Choosing the strain along [0001] under uniaxial stress at which Sn3Se5S (P3m1) attains a required density

At which strain along [0001] under uniaxial stress does the density of Sn3Se5S (P3m1) reach 5.897 g/cm³, to within 0.010 g/cm³? Calculations with PET-OMat-S+D3(BJ) in UPET are used to find out. A run may be requested at -4.5, -3, -1.5 and 0 %, but not at any other setting.

At -1.5 %, the starting point, the result is 5.832 g/cm³.

So far the result is too low. Given that stretching a crystal usually lowers its density, the setting on the side indicated is -3 %, and it yields 5.893 g/cm³.

The value lies inside the tolerance, so the search finishes with two runs.